### Finding a crystal with a set minimum direct gap among crystals that contain calcium

Among 14 crystals that contain calcium, which reaches a minimum direct gap of 5.0 eV to within 0.3 eV? CP2K 2026.2 calculations with PBE+D3(BJ), one candidate at a time, will tell. Geometries come from an earlier relaxation with PBEsol. The candidates and their known mean atomic mass:

\begin{tabular}{lr}
\hline
candidate & mean atomic mass (u) \\
\hline
CaLiGeHO4 (P2\_1) & 23 \\
Ca6AsPN2 (P4/mmm) & 37 \\
Ca2SnO4 (Pbam) & 38 \\
Ca2SiO4 (P2\_1/c) & 25 \\
SrCa2F6 (I4/mmm) & 31 \\
CaCO3 (R-3c) & 20 \\
Ca3Sb2 (P-3m1) & 73 \\
Ca2As2O7 (C2/m) & 31 \\
Ca2SeS (R-3m) & 48 \\
CaLiSnHO4 (P2\_1) & 29 \\
SrCaF4 (P4/mmm) & 34 \\
Ca3NCl3 (Pm-3m) & 34 \\
CaCd2Sb2 (P-3m1) & 102 \\
Ca6SbPN2 (P4/mmm) & 42 \\
\hline
\end{tabular}

The mean atomic mass serves as a guide here, since earlier results for crystals that contain calcium show that a higher mean atomic mass mostly comes with a smaller minimum direct gap.

Starting with Ca2SeS, the minimum direct gap comes out at 3.0 eV.

The value falls short of the target, so the next candidate has a lower mean atomic mass. CaLiSnHO4, at 29 u, gives 2.9 eV.

Against the rule of thumb, the value for CaLiSnHO4 is further from the target. The mean atomic mass is clearly not the whole story. Since that is too low, CaCO3, with a lower mean atomic mass of 20 u, is next. Result: 5.1 eV.

It meets the target 5.0 eV, and the search ends with this crystal.